## Finding a suitable minimum direct gap among crystals that contain lanthanum

Which of 11 crystals that contain lanthanum has a minimum direct gap of 4.392 eV, to within 0.090 eV? We calculate the minimum direct gap for one candidate at a time, using r2SCAN in VASP.

Here is the formation energy of each candidate, as found in earlier calculations.

```
candidate    structure  formation energy (eV/atom)
LaTlTe2           R-3m                     −1.3597
LaAlO3            R-3c                     −3.6876
La3AlO6           Amm2                     −3.5714
LaTiAlPbO6    P4_2/mmc                     −3.0931
La3LuO6             Pm                     −3.7451
NaLaZr2O6        Fm-3m                     −3.3883
NaLaZr2O6         Pmma                     −3.5244
La2YSc3O9       P4/mmm                     −3.5898
LiLaTi2O6       P4/mmm                     −3.3326
LaCuTeO         P4/nmm                     −2.1222
LaZrNO2     I2_12_12_1                     −3.1175
```

In earlier results for crystals that contain lanthanum, the formation energy and the minimum direct gap mostly move in opposite directions, with a higher formation energy going with a smaller minimum direct gap. This tells us which candidate to pick. First, LaCuTeO: the calculation gives 1.512 eV. Too low. Following the rule of thumb, we move to a lower formation energy and try La3LuO6 (−3.7451 eV/atom), which gives 4.418 eV. The result is near enough to 4.392 eV, and this crystal is the one we wanted.